The task is to identify which of 10 crystals that contain magnesium reaches a minimum direct gap of 7.02 eV within 0.20 eV. Calculations with r2SCAN+rVV10 in VASP treat one candidate at a time. Before these calculations, all structures were relaxed with PBE. The following table gives the known mean atomic mass of every candidate.

```
candidate,structure,mean atomic mass (u)
MgHfIn2O6,P-6m2,52.84
Mg4SiGe2SnN8,P1,31.33
MgSiP2,Pna2_1,28.58
Sr2MgB2O6,C2/m,28.83
Mg3TeSeS,P3m1,51.92
Ca3MgF8,Cmmm,24.71
LiMg6InO8,P4/mmm,24.72
Mg3ZnO4,P4/mmm,25.29
Mg2HgTe3,Imm2,105.33
MgCd2Te2Se,P3m1,97.22
```

Among crystals that contain magnesium, a higher mean atomic mass mostly goes with a smaller value of minimum direct gap, according to earlier results. The search makes use of this. For MgSiP2, the first candidate, the calculation gives 2.24 eV. To raise the value, the next candidate is Ca3MgF8, with a lower mean atomic mass of 24.71 u. Its result is 7.11 eV. This crystal matches the target 7.02 eV, so the search stops here after two runs.